A crystal with a target band gap among crystals of four elements

The target is a band gap of 2.7 eV, within 0.1 eV, among 15 crystals of four elements. Each candidate's band gap is calculated in turn with LAK in VASP 6.6.1. The structures used here were relaxed beforehand with PBEsol. The table gives the known mean atomic mass of each candidate.

| candidate | mean atomic mass (u) |
|---|---|
| Ga2InBiSb2 (P3m1) | 118 |
| Al5InAs2P4 (Cm) | 44 |
| HfTiW2Mo2 (Imm2) | 131 |
| Ga4SbAs2P (Cm) | 73 |
| Li2TiZnH8 (P-1) | 11 |
| YGa2InO6 (R3) | 44 |
| NaLaTi2O6 (P4/mmm) | 35 |
| HfIn2SiO7 (Cm) | 50 |
| RbMgCuF4 (P4/mmm) | 36 |
| SrGe2PbO6 (P4/mmm) | 54 |
| ZrGePbO6 (P2) | 52 |
| Al2Ga3InN6 (R3) | 38 |
| AlIn2SbAs2 (P3m1) | 88 |
| ZrHf2Nb2N5 (Immm) | 70 |
| Hf2TiC2N (P-3m1) | 74 |

For crystals of four elements, earlier results show a smaller band gap mostly in those with a higher mean atomic mass. The search follows this.

1. AlIn2SbAs2 comes first. The calculation gives 0.2 eV.
2. The result is below the target, so I took NaLaTi2O6, with a lower mean atomic mass of 35 u. It gives 2.6 eV.

This is the crystal I was looking for, so the search ends here.